### La2MoSbSe2 (P-4m2): setting the lattice parameter a with the pressure

Using PBE in VASP, we look for the pressure that brings the lattice parameter a of La2MoSbSe2 (P-4m2) to 4.047 Å, with a tolerance of 0.002 Å. The available settings are limited to 0, 1, 2 and 3 GPa.

The first run, at 0 GPa, gives 4.061 Å.

Our current value is too high, and pressure usually shortens the lattice parameters. The search therefore moves to 2 GPa, which gives 4.034 Å.

A linear estimate from the last two runs points to about 1.0 GPa. The nearest setting we can use is 1 GPa, and it gives 4.047 Å.

The result falls within the tolerance, so the search is finished after three runs.